Locating a required mean nearest-neighbour distance among crystals of space group P-6m2 that contain oxygen

Problem: 9 crystals of space group P-6m2 that contain oxygen are candidates for a mean nearest-neighbour distance of 1.987 Å, within 0.020 Å. We calculate them one by one with MACE-MPA-0+D3(BJ) in MACE 0.3.16.

The candidates, with their known mean atomic mass:

| candidate | mean atomic mass (u) |
|---|---|
| Lu2GaInO6 | 63.05 |
| TiSi3O8 | 21.68 |
| BaSrPt2O6 | 71.11 |
| NaZnCO3F | 23.91 |
| MgGa2SiO6 | 28.78 |
| MgIn2SiO6 | 37.80 |
| Y2GaInO6 | 45.83 |
| MgAl2SiO6 | 20.23 |
| Ga2InCuO4 | 47.73 |

For crystals of space group P-6m2 that contain oxygen, earlier results show that those with a higher mean atomic mass mostly have a larger mean nearest-neighbour distance, so the choice follows mean atomic mass.

Candidate 1 is MgAl2SiO6, which gives 1.800 Å.

To bring the value up, we choose a higher mean atomic mass. MgIn2SiO6 has 37.80 u and gives 1.919 Å.

The last two results, on a straight line, meet the target at a mean atomic mass of about 47.84 u. Nearest among those left: Ga2InCuO4, 47.73 u, giving 1.985 Å.

This crystal meets the tolerance and ends the search.